A search among crystals that contain chlorine for a chosen mean nearest-neighbour distance

Which of 10 crystals that contain chlorine has a mean nearest-neighbour distance of 2.5743 Å, within 0.0300 Å? To find out, I calculated the mean nearest-neighbour distance of the candidates one at a time with MACE-MPA-0+D3(BJ) in MACE.

The table below lists the mean atomic mass of each candidate, which was known beforehand:

| candidate | mean atomic mass (u) |
|---|---|
| NaAgCl2 (P4/mmm) | 50.44 |
| ZnCd3Cl8 (C2/m) | 57.18 |
| AgCl (rock salt) | 71.66 |
| CaCl2 (R-3m) | 36.99 |
| CsTlICl (P4mm) | 124.91 |
| BaCl2 (Pnma) | 69.41 |
| TiZnCl2O2 (Pmm2) | 36.02 |
| Cs2BrCl (P4/mmm) | 95.29 |
| ZrHfBr2Cl6 (P1) | 64.22 |
| Li3AgCl4 (Pm-3m) | 33.81 |

In earlier results for crystals that contain chlorine, the mean atomic masses and mean nearest-neighbour distances mostly rise together, a higher mean atomic mass going with a larger mean nearest-neighbour distance. I used this when choosing among the candidates.

1. Starting with Cs2BrCl, I obtained a mean nearest-neighbour distance of 3.6552 Å.
2. Since this exceeds the target, I turned to a crystal with a lower mean atomic mass, namely TiZnCl2O2 (36.02 u), and obtained 2.1016 Å.
3. A linear estimate from the last two results gives a mean atomic mass of about 54.05 u. The closest remaining candidate is ZnCd3Cl8, with 57.18 u, which gave 2.5791 Å.

This is the crystal I was looking for, so the search ends here.